Finding a crystal with a wanted change in volume per atom among point defects in crystals that contain vanadium

Using LDA in Quantum ESPRESSO 7.5, I calculated the change in volume per atom for one candidate at a time, to find which of 8 point defects in crystals that contain vanadium reaches 0.79 % within 0.10 %. The following table gives the distance to the site's neighbours of the candidates, taken from earlier calculations.

| candidate | crystal structure | defect | mean distance to neighbours (Å) |
|---|---|---|---|
| VO2 | P4_2/mnm | Cl-doped, cell of 24 atoms | 2.300 |
| V4AlC3 | P6_3/mmc | 16.7% B | 2.095 |
| VNi2 | Immm | 10% Pt | 2.543 |
| TaV2N3 | P-6m2 | 8.33% O | 2.079 |
| ZrVC2 | P4/mmm | N-doped, cell of 32 atoms | 2.309 |
| Sc2VN3 | P-3m1 | Hf-doped, cell of 24 atoms | 2.153 |
| VC | rock salt | 6.25% Ti | 2.072 |
| Hf2VN3 | P-3m1 | 25% Zr | 2.238 |

To choose the next candidate, I relied on earlier results for point defects in crystals that contain vanadium: those with a larger distance to the site's neighbours mostly show a larger change in volume per atom.

1. Starting with Hf-doped Sc2VN3, I obtained a change in volume per atom of 3.22 %.
2. The result being too high, the next candidate was VC with 6.25% Ti, which has a smaller distance to the site's neighbours (2.072 Å). It gave 0.74 %.

This crystal is therefore the one sought, found after two runs.